**Screening crystals that contain magnesium for a target elastic constant C12**

Using PBEsol in the unnamed plane-wave code, candidates from 11 crystals that contain magnesium are calculated in turn to find an elastic constant C12 of 47 GPa, within 3 GPa.

Each candidate and its mean nearest-neighbour distance, computed earlier:

\begin{tabular}{lr}
\hline
candidate & mean nearest-neighbour distance (Å) \\
\hline
Mg5ZnSe6 (P4/mmm) & 2.68 \\
La2MgSiO6 (R-3) & 1.95 \\
MgHgS2 (I-42d) & 2.47 \\
Mg2TeSe (R3m) & 2.63 \\
MgCu2GeTe4 (I-42m) & 2.59 \\
MgSe (rock salt) & 2.72 \\
Mg3Sn2S2 (R-3m) & 2.63 \\
Mg2PtSn (P6\_3/mmc) & 2.70 \\
CaMgSi2Ge2 (R3m) & 2.60 \\
MgPbO3 (R3c) & 2.08 \\
Mg3In2 (R-3m) & 3.01 \\
\hline
\end{tabular}

Guide for the choice: in earlier results for crystals that contain magnesium, mean nearest-neighbour distance and elastic constant C12 mostly move in opposite directions, a larger mean nearest-neighbour distance with a lower elastic constant C12.

A first calculation for Mg3In2 gives 36 GPa. That is below the target, so the next candidate should have a smaller mean nearest-neighbour distance: MgSe, whose mean nearest-neighbour distance is 2.72 Å. It gives 34 GPa. For MgSe the value moved away from the target, against the rule of thumb. The mean nearest-neighbour distance alone does not decide, and the search continues. To raise the result, the next crystal has a smaller mean nearest-neighbour distance: Mg3Sn2S2, at 2.63 Å. Its calculation gives 25 GPa. Contrary to the rule of thumb, Mg3Sn2S2 moved away from the target, so the mean nearest-neighbour distance is not all that matters. The search continues. Since the value is too low, MgHgS2 is tried next for its smaller mean nearest-neighbour distance of 2.47 Å. It gives 52 GPa. A linear estimate from the last two results points to a mean nearest-neighbour distance near 2.50 Å. The closest remaining candidate is MgCu2GeTe4, at 2.59 Å, which gives 45 GPa. The search ends here, with this crystal as the answer.